Our task is to locate the pressure that brings the lattice parameter a of W3MoSe8 (Pmm2) to 3.2600 Å, within 0.0040 Å, by means of GFN1-xTB calculations in tblite 0.8.0. The search is restricted to the settings at which runs can be performed, namely 0, 1.5, 3 and 6 GPa.

Starting at 0 GPa, we obtain 3.2997 Å. As the value found so far is too high and pressure usually shortens the lattice parameters, the search continues with 3 GPa. The result at this setting is 3.2580 Å.

This agrees with the target within the tolerance, and the search concludes. By interpolation between the runs, a value of precisely 3.2600 Å would be expected at about 2.86 GPa.